Looking among crystals of space group P4/mmm for one with a given density of states near the Fermi level

Which of these 14 crystals of space group P4/mmm has a density of states near the Fermi level of 0.49 states/eV per atom, give or take 0.04 states/eV per atom? One candidate at a time, rSCAN calculations in VASP 6.6.1 answer that. For the structures themselves, a prior relaxation with PBE was used.

Already known for every crystal is the mean atomic mass, given in the table below.

```
candidate  mean atomic mass (u)
Ba2TiRuO6                  52.0
MnNi6Pt                    75.3
ZrWN2                      75.8
ZrInCN                     58.0
La2AlFeO6                  45.7
TiNbCN                     41.7
NbRu                       97.0
Ba2TiVO6                   46.9
NbAu                      144.9
LaTi2BiO6                  54.0
InAu                      155.9
Mn2NiAu                    91.4
MnFe3                      55.6
ScAgSe2                    77.7
```

Going by earlier results for crystals of space group P4/mmm, those with a higher mean atomic mass mostly have a higher density of states near the Fermi level. This guides which one to try.

A first run on La2AlFeO6 yields 0.11 states/eV per atom.

Since the result is below the target, I picked ScAgSe2, with a higher mean atomic mass of 77.7 u, and got 0.32 states/eV per atom.

The last two results, joined by a straight line, reach the target at a mean atomic mass of about 103.6 u. So next is NbRu, with 97.0 u, giving 1.14 states/eV per atom.

Since the result is above the target, I picked Mn2NiAu, with a lower mean atomic mass of 91.4 u, and got 0.49 states/eV per atom.

Close enough: this is the crystal that was wanted.